### Picking one of the crystals of space group P3m1 by its longitudinal speed of sound

The task was to find a crystal with a longitudinal speed of sound of 4.84 km/s, within 0.20 km/s, among 13 crystals of space group P3m1. Calculations used MACE-MPA-0 in MACE 0.3.16, one crystal after another. We started from earlier results. The table gives the mean nearest-neighbour distance for each candidate.

```
candidate    mean nearest-neighbour distance (Å)
TiRuMo2N4                                  2.130
ScAl2GaN4                                  1.941
Zr3Ta3Al2C4                                2.354
Zr2HfCN2                                   2.292
AlCuPt                                     2.545
ZrHf2WN4                                   2.238
AlGa2As3                                   2.479
NbWC                                       2.142
MnZnO2                                     2.028
TaVCN                                      2.135
CuAgAu4Sn6                                 2.800
CuAg2Sn                                    2.771
CoNi3PtGe                                  2.402
```

The choice followed earlier results for crystals of space group P3m1. In these, the longitudinal speed of sound was mostly lower where the mean nearest-neighbour distance was larger. We started with AlCuPt. It gave 4.39 km/s. Below the target. A crystal with a smaller mean nearest-neighbour distance was needed. We took AlGa2As3 (2.479 Å), which gave 5.04 km/s. AlGa2As3 met the target with 5.04 km/s. We stopped after two runs.